We look for the biaxial strain in the (001) plane at which the density of Mn2CoIr (C2/m) reaches 12.56 g/cm³, within 0.04 g/cm³, and answer this with PET-OMat-S calculations in UPET. At present the workflow accepts just the settings 0, +1, +2 and +3 %.

At 0 %, the first calculation yields 12.77 g/cm³. The result so far is too high. Since stretching a crystal usually lowers its density, the search moves to +1 %, which gives 12.55 g/cm³. This lies within the tolerance, and the search closes after two runs.